**Density of Ba3In2O6 (I4/mmm) as a function of biaxial strain in the (001) plane**

Problem: at which biaxial strain in the (001) plane does the density of Ba3In2O6 (I4/mmm) reach 6.637 g/cm³, within 0.010 g/cm³? Calculations with PBEsol in Quantum ESPRESSO answer this. The calculations are restricted to the settings -2.4, -1.6, -0.8 and 0 %.

Starting at 0 % gives 6.504 g/cm³. With the value too low, the next setting is chosen on the side indicated by physics: stretching a crystal usually lowers its density. This gives -1.6 %, with the result 6.632 g/cm³. The deviation from the target 6.637 g/cm³ is within the tolerance. The search ends here.